## Determination of the number of layers at which MoS2 (P6_3/mmc) attains a target band gap

The aim was to find the number of layers at which the band gap of MoS2 (P6_3/mmc) reached 0.99 eV within 0.04 eV. This was determined from rev-vdW-DF2 calculations in VASP 6.6.1. The grid of settings comprised 1, 2, 3 and 5 layers only.

The first run, at 3 layers, gave 1.09 eV. The value was too high. To establish which way to proceed, a second run was carried out at 5 layers, with the result 0.98 eV. This was within the tolerance, and the search ended.